Finding the share of Ag replaced by Cu that gives CoAg (WC type) a chosen mean nearest-neighbour distance

The mean nearest-neighbour distance of CoAg (WC type) is to be brought to 2.65 Å, within 0.01 Å, by choosing the share of Ag replaced by Cu. LDA calculations in VASP 6.6.1 are used. Calculations are available only at 0, 25, 50, 75 and 100 %.

At 25 %, the first result is 2.52 Å. The value is below the target. The direction is not yet known, so a second run follows at 50 %. The result is 2.46 Å. The last run moved further from the target. The search turns to 0 %. This yields 2.64 Å. This is within the tolerance, and the search ended.